For TiCoSb (half-Heusler), the biaxial strain in the (001) plane giving a minimum direct gap of 1.790 eV within 0.002 eV is located with PBEsol calculations in VASP. Computations were restricted to -1.2, 0, +1.2 and +2.4 %.

The calculation at +2.4 % comes first and gives 1.645 eV. The first run used an extreme setting and gave a value below the target, so only settings on one side remain. The next is 0 %, which gives 1.790 eV. This is within tolerance of the target, and the search ends.